A search among films that contain aluminium for a chosen electron affinity

We look among 9 films that contain aluminium for one with an electron affinity of 3.563 eV, within 0.100 eV. The electron affinity is calculated with r2SCAN in the unnamed plane-wave code, one candidate after another.

As a starting point, earlier calculations supply the mean nearest-neighbour distance of each candidate, summarised below.

| candidate | crystal structure | film | mean nearest-neighbour distance (Å) |
|---|---|---|---|
| AlBPN(11-20) | P3m1 | 6.3 Å | 1.6921 |
| AlBN2(11-20) | R3m | 8.5 Å | 1.5899 |
| Al4GaSb5(100) | Imm2 | 6.5 Å | 2.6567 |
| Al2In3As5(11-20) | R3m | 8.4 Å | 2.5265 |
| ScZnAlO4(11-20) | R3m | 6.4 Å | 1.8793 |
| Y2ScAlO6(11-20) | P-6m2 | 3.5 Å | 1.9468 |
| KAlF4(100) | – | 7 Å, F at the surface | 1.8444 |
| ZnAl4As4Se(11-20) | R3m | 4.0 Å | 2.3721 |
| AlInSbN(11-20) | P3m1 | 7.7 Å | 2.0976 |

For films that contain aluminium, earlier results indicate that the electron affinity is mostly larger where the mean nearest-neighbour distance is larger. The choice of candidates follows this trend.

Starting with Y2ScAlO6(11-20), we obtain an electron affinity of 2.015 eV.

The result lies below the target, and we therefore turn to a crystal with a larger mean nearest-neighbour distance: Al2In3As5(11-20), whose mean nearest-neighbour distance is 2.5265 Å. It gives 3.846 eV.

Drawing a straight line through the last two results, we expect the target near a mean nearest-neighbour distance of 2.4369 Å. The closest remaining candidate is ZnAl4As4Se(11-20) (2.3721 Å), which yields 3.523 eV.

Since the result falls within the tolerance, the search ends with this crystal.